For BaCu4As2 (R-3m), the biaxial strain in the (0001) plane was sought at which the density of states near the Fermi level equalled 0.273 states/eV per atom to within 0.004 states/eV per atom. The density of states near the Fermi level was calculated with LDA using SIESTA. The crystal structures had been relaxed beforehand with r2SCAN. The calculations were restricted to -1.6, -0.8, 0, +0.8 and +1.6 %, and no other settings were available.

At 0 %, the initial calculation yielded 0.250 states/eV per atom. This was lower than the target. A single result did not show in which direction to move, so the calculation was repeated at +1.6 %, which gave 0.211 states/eV per atom.

A straight line through the last two results reached the target at about −0.94 %. The nearest available setting was −0.8 %, which gave 0.271 states/eV per atom. This value satisfied the tolerance set for the target, and the search finished after three runs in total.